The task is to find which of 10 crystals of space group P-4m2 has a formation energy of -1.81 eV/atom, within 0.08 eV/atom. The formation energy is calculated for one candidate at a time with PBE+U in VASP 6.6.1.

The mean atomic mass of each candidate is already known and is listed below.

<table>
<tr><th>candidate</th><th>mean atomic mass (u)</th></tr>
<tr><td>CsNa3V2F12</td><td>29.5</td></tr>
<tr><td>MnCr8Co3O16</td><td>32.3</td></tr>
<tr><td>CdNi11O16</td><td>36.2</td></tr>
<tr><td>Sr2Eu2Pd7Sn9</td><td>114.6</td></tr>
<tr><td>ZnFe11O16</td><td>33.4</td></tr>
<tr><td>Zn3Fe4Co5O16</td><td>34.6</td></tr>
<tr><td>Mn3Co9O16</td><td>34.0</td></tr>
<tr><td>Cs3RbV2F12</td><td>45.2</td></tr>
<tr><td>MgZn3Fe8O16</td><td>33.0</td></tr>
<tr><td>VZn3Fe8O16</td><td>33.9</td></tr>
</table>

Among crystals of space group P-4m2, a higher mean atomic mass mostly goes with a higher formation energy, according to earlier results. This guides the choice of candidates. The first candidate is CdNi11O16, with a formation energy of -1.04 eV/atom. Since the value is above the target, a crystal with a lower mean atomic mass is chosen next. This is CsNa3V2F12, at 29.5 u, and it gives -3.04 eV/atom. The linear estimate from the last two results is a mean atomic mass of about 33.6 u. The closest remaining candidate is ZnFe11O16, with 33.4 u. It gives -1.66 eV/atom. The result is too high, so the next candidate has a lower mean atomic mass: MnCr8Co3O16, with 32.3 u. It gives -2.18 eV/atom. With the value too low, MgZn3Fe8O16 follows, with a higher mean atomic mass of 33.0 u. It yields -1.84 eV/atom. With this value inside the tolerance, the crystal is the one sought, and the workflow finishes after five runs.